**Setting the biaxial strain in the (0001) plane so that Ta6C2N (P312) has the required in-plane stress**

Find the biaxial strain in the (0001) plane that brings the in-plane stress of Ta6C2N (P312) to −7.317 GPa within 0.700 GPa. Calculations use PBE in the unnamed plane-wave code. Calculations can only be run at the following settings: -1.5, -0.75, +0.75 and +1.5 %.

The first run, at −0.75 %, gives −3.752 GPa.

So far the result is too high, and more stretching needs more tensile stress. This points to −1.5 %, where we obtain −7.720 GPa.

This is within the tolerance of the target, so the search ends here.